We search among 13 crystals of space group P-3m1 that contain carbon for one with a maximum zone-centre phonon frequency without LO shift of 756.9 cm⁻¹. A difference of 60.0 cm⁻¹ is allowed. Each candidate is calculated in turn with PBEsol in Quantum ESPRESSO. Earlier calculations give the mean nearest-neighbour distance of each candidate. The table below lists them.

```
candidate  mean nearest-neighbour distance (Å)
Zr2CN4                                    1.72
Nb2CN                                     2.20
Hf2TiC2N                                  2.23
Rb2PtC2                                   2.15
Zr2HfCN2                                  2.26
K2PtC2                                    2.10
HfNbC2                                    2.30
Ti2CN4                                    1.64
BaAl2C2                                   2.27
Ti3CN2                                    2.11
CaAl2C2                                   2.17
Cs2PdC2                                   2.21
WMoC2                                     2.19
```

For crystals of space group P-3m1 that contain carbon, earlier results link mean nearest-neighbour distance and maximum zone-centre phonon frequency without LO shift. Where the mean nearest-neighbour distance is larger, the maximum zone-centre phonon frequency without LO shift is mostly lower. This helps us pick candidates.

1. We start with K2PtC2. The result is 1812.6 cm⁻¹.
2. Too high. We need a larger mean nearest-neighbour distance, so we take HfNbC2 (2.30 Å). It gives 641.0 cm⁻¹.
3. The straight line through the last two results reaches the target at a mean nearest-neighbour distance of about 2.28 Å, and BaAl2C2 (2.27 Å) is closest among those left. It gives 540.0 cm⁻¹.
4. The rule of thumb did not work for BaAl2C2. Its result lies further from the target. The mean nearest-neighbour distance is only part of the story. We go on. We are too low, which points to a crystal with a smaller mean nearest-neighbour distance. With 2.20 Å, Nb2CN fits, and it gives 729.1 cm⁻¹.

This crystal meets the target of 756.9 cm⁻¹. The search ends after four runs.